# Search for a chosen electron affinity among films with (11-20) faces

An electron affinity of 3.960 eV, within 0.040 eV, is sought among 8 films with (11-20) faces. Candidates are calculated one after another with LDA in CP2K 2026.2. The calculations used structures relaxed beforehand with PBEsol.

Earlier calculations give the band gap of each candidate. The table below lists them.

```
candidate        crystal structure   film  band gap (eV)
Ga4InAs5(11-20)                R3m  4.1 Å           1.49
Al2CS(11-20)                   R3m  6.9 Å           1.04
Sc2SeSO(11-20)              P6_3mc  7.1 Å           1.62
Si5Ge4C(11-20)                 R3m  3.8 Å           0.60
Ga3AlN4(11-20)                P3m1  6.3 Å           2.03
Ga2AsN(11-20)                  R3m  7.1 Å           0.50
Ca2SbCl(11-20)                P3m1  4.6 Å           1.33
Ga5As2P3(11-20)                R3m  7.8 Å           1.01
```

For films with (11-20) faces, earlier results link a larger band gap with a smaller electron affinity in most cases. The choice of the next candidate followed this rule.

1. Ca2SbCl(11-20) is calculated first. Its electron affinity comes out as 3.073 eV.
2. This is too low. A crystal with a smaller band gap is next. This is Ga2AsN(11-20), with a band gap of 0.50 eV. It gives 4.514 eV.
3. This is too high. A crystal with a larger band gap is next. This is Ga5As2P3(11-20), with a band gap of 1.01 eV. It gives 4.259 eV.
4. This exceeds the target. Al2CS(11-20) is chosen next, since its band gap of 1.04 eV is larger. The result is 3.846 eV.

Of the values computed in four runs, the one for Al2CS(11-20) (3.846 eV) came closest. By those results and the search rule, the wanted crystal should have a band gap between 1.01 eV and 1.04 eV. No untried candidate falls there, so the search ends without a result.